**Which of the crystals that contain aluminium had the minimum direct gap we wanted**

Here the task was to find, among 10 crystals that contain aluminium, a crystal with a minimum direct gap of 5.0 eV (tolerance 0.1 eV). We worked through them one by one with DSH calculations in VASP. We did not relax the structures in these runs. That had been done beforehand with r2SCAN. We already had the mean atomic mass for each candidate, as the table below shows.

| candidate | structure | mean atomic mass (u) |
|---|---|---|
| Al2Cu2TeS3 | C2 | 50.6 |
| AlAgO2 | R-3m | 41.7 |
| BaZrAl2O6 | P4/mmm | 37.9 |
| AlAgS2 | R-3m | 49.7 |
| AlP | P4_2/mnm | 29.0 |
| AlAgSe2 | R-3m | 73.2 |
| Zn2AlAgTe4 | I-42m | 97.0 |
| ScAl3N4 | P3m1 | 22.7 |
| LiAlO2 | P4_12_12 | 16.5 |
| AlAgSe2 | P6_3/mmc | 73.2 |

For crystals that contain aluminium, earlier results suggested that when the mean atomic mass was higher, the minimum direct gap was mostly smaller. That steered the choice. The first candidate was Al2Cu2TeS3, and its minimum direct gap came out as 2.9 eV. To bring the value up, the next pick had a lower mean atomic mass. It was AlP, whose mean atomic mass was 29.0 u, and the result was 2.8 eV. The result for AlP moved away from the target, against the rule of thumb, so mean atomic mass was not all that mattered. We went on with the search. To bring the value up, the next pick had a lower mean atomic mass. It was LiAlO2, whose mean atomic mass was 16.5 u, and the result was 8.9 eV. From the last two results, a straight line gave about 24.5 u as the mean atomic mass to aim for. Among the remaining crystals ScAl3N4 was closest, at 22.7 u, and it gave 5.0 eV. So this crystal was the one, and the search ended.